A density of 12.2 g/cm³, within 0.3 g/cm³, is sought among 11 crystals that contain nitrogen. Candidates are calculated one after another with LDA in SIESTA.

The table below gives the known mean atomic mass of every candidate.

| candidate | structure | mean atomic mass (u) |
|---|---|---|
| V6AsN2 | P312 | 45 |
| Zr5NbN6 | C2/m | 53 |
| ScB2N3 | Fmm2 | 18 |
| HfMoN2 | P-3m1 | 76 |
| AlIn3As2N2 | C2 | 69 |
| ZrHf2TiWN5 | Imm2 | 75 |
| TaNb3N4 | P-6m2 | 64 |
| Hf4CN | Cmmm | 123 |
| B2SbN | P-6m2 | 39 |
| B2AsN | P3m1 | 28 |
| NbNO | C2/m | 41 |

Earlier results for crystals that contain nitrogen show that those with a higher mean atomic mass mostly have a higher density. This trend guided the choice of candidates.

The first calculation, for Hf4CN, gives 13.5 g/cm³. This exceeds the target. HfMoN2 is chosen next, since its mean atomic mass of 76 u is lower. The result is 12.0 g/cm³. This crystal is therefore the one sought.